The volume per atom of Y2Ti2O7 (Fd-3m) as a function of the biaxial strain in the (111) plane

The task is to find the biaxial strain in the (111) plane that brings the volume per atom of Y2Ti2O7 (Fd-3m) to 11.88 Å³, within 0.02 Å³. Each run is a calculation with r2SCAN in the unnamed code. Calculations are available only at the following settings: -1.6, -0.8, 0, +0.8 and +1.6 %.

The first run, at 0 %, gives 11.69 Å³. The current value is too low. We recall that stretching a crystal usually gives it more volume. This points to +1.6 % as the next setting, and the calculation gives 11.92 Å³. The target lies between the results at 0 % and +1.6 %. The next run is therefore at +0.8 %, between the two. It gives 11.80 Å³. The settings +0.8 % and +1.6 % are neighbours, and the target of 11.88 Å³ lies between their results. Neither result is within the tolerance. The closest is +1.6 %, with 11.92 Å³. A straight line between the two results reaches the target at about +1.33 %.